### Looking through crystals of space group P6_3/mmc that contain arsenic for a suitable volume per atom

Using GPAW 26.7.0 with r2SCAN, the volume per atom is calculated for one candidate at a time, to find which of 11 crystals of space group P6_3/mmc that contain arsenic has a value of 20.29 Å³, within 0.50 Å³. For every candidate, the mean atomic mass is already available, as shown below.

| candidate | mean atomic mass (u) |
|---|---|
| CaCuAs | 60 |
| NaAgAs | 69 |
| CaAgAs | 74 |
| AsTe | 101 |
| NaAuAs | 98 |
| Nb2AsC | 68 |
| SrAuAs | 120 |
| V2AsC | 47 |
| BaAgAs | 107 |
| CaAuAs | 104 |
| Li3As | 24 |

Earlier results for crystals of space group P6_3/mmc that contain arsenic show that those with a higher mean atomic mass mostly also have a larger volume per atom. This was used to guide the choice of candidates. The search starts with NaAuAs, which gives 22.90 Å³. This is too high, so the next candidate has a lower mean atomic mass: CaAgAs, with 74 u. It gives 22.40 Å³. Since the result is above the target, a crystal with a lower mean atomic mass is chosen next. This is CaCuAs, whose mean atomic mass is 60 u, and it gives 19.96 Å³. The search is complete: CaCuAs gives 19.96 Å³, after three runs in total.